# Finding the biaxial strain in the (0001) plane that gives ZrMoS4 (P-6m2) a target volume per atom

Which biaxial strain in the (0001) plane brings the volume per atom of ZrMoS4 (P-6m2) to 18.66 Å³, within 0.05 Å³? The answer is sought with PBE+D3(BJ) in the unnamed code. Calculations are available only at the following settings: -2.4, -1.6, -0.8 and 0 %.

Starting at 0 %, the run gives 19.34 Å³. The value so far is too high. Since stretching a crystal usually gives it more volume, the next run moves to −1.6 %, which gives 18.82 Å³. From the last two runs, a linear estimate gives about −2.09 %. The closest available setting, −2.4 %, yields 18.56 Å³. The search ends without a match. Settings −2.4 % and −1.6 % are neighbours, and their results enclose the target of 18.66 Å³, yet both miss the tolerance. Closest is −2.4 % at 18.56 Å³. Linear interpolation places the target near −2.09 %.